## Screening crystals of three elements for a target effective hole mass

The target is an effective hole mass of 1.088 mₑ, within 0.040 mₑ. There are 11 crystals of three elements to choose from. Each is calculated in turn with GLLB-SC in GPAW 26.7.0. The crystal structures were relaxed beforehand with another method, PBE. The table below shows the minimum direct gap for each candidate. The values come from earlier calculations.

```
candidate,minimum direct gap (eV)
Mg3Al2N4 (C2/c),4.775
Si14GeSn (P-42m),0.638
GaInN2 (Pmn2_1),1.018
Hf3Si3N8 (R3),4.877
MgSiAs2 (Pna2_1),2.668
AlIn2P3 (P3m1),2.100
CdPbSe2 (R3m),2.509
Si4SnC5 (Cm),2.377
Ga3AlN4 (Pc),3.674
Pb2TeS (Pm),1.233
Al3InSb4 (Amm2),1.347
```

Among crystals of three elements, a larger minimum direct gap mostly goes with a larger effective hole mass. This follows from earlier results and guides the search.

AlIn2P3 is the first candidate. It gives 0.254 mₑ. The result is below the target. The next choice is Ga3AlN4, with a larger minimum direct gap of 3.674 eV. It gives 0.473 mₑ. This is under the target. Next is Hf3Si3N8, with a larger minimum direct gap of 4.877 eV. The result is 2.636 mₑ. The value exceeds the target. Mg3Al2N4, whose minimum direct gap is smaller at 4.775 eV, is calculated next. It gives 0.800 mₑ. This search closes without a result. The target is 1.088 mₑ. The results so far place the wanted minimum direct gap between 4.775 eV and 4.877 eV. No untried candidate has a value there. The best result was 0.800 mₑ, for Mg3Al2N4.